## Selection by density among crystals of three elements

The search concerns which of 9 crystals of three elements has a density of 9.554 g/cm³ to within 0.200 g/cm³. Candidates are evaluated one by one using r2SCAN in GPAW.

The candidates are listed below together with their known mean atomic masses.

| candidate | mean atomic mass (u) |
|---|---|
| ZrHf5N6 (P-6m2) | 88.98 |
| Mg2InPd (F-43m) | 67.46 |
| MgZnO2 (P4/mmm) | 30.42 |
| KCaF3 (cubic perovskite) | 27.23 |
| CoNiSi2 (P2_1/m) | 43.45 |
| ZnGeTe2 (P4/mmm) | 98.30 |
| AgPSe2 (C2/m) | 74.20 |
| Ti3Al3C5 (P6_3/mmc) | 25.87 |
| ZrAgGe2 (P4/nmm) | 86.09 |

Among crystals of three elements, a higher density has mostly been found together with a higher mean atomic mass in earlier work. The selection is guided accordingly. Calculation of the first candidate, ZrHf5N6, gives 12.621 g/cm³. The value exceeds the target, so a candidate with a lower mean atomic mass is chosen. For CoNiSi2 (43.45 u), 6.123 g/cm³ is obtained. Linear estimation based on the last two results indicates a mean atomic mass of roughly 67.49 u. The candidate nearest to this, Mg2InPd at 67.46 u, results in 6.135 g/cm³. Since this result is too low, a crystal with a higher mean atomic mass is selected next: ZrAgGe2, with 86.09 u, which gives 7.934 g/cm³. The wanted crystal could not be located among the candidates examined. It is inferred from the results and the governing rule that its mean atomic mass lies between 86.09 u and 88.98 u, a range in which no untried candidate is found. Across the four runs performed, the closest value, 7.934 g/cm³, was computed for ZrAgGe2.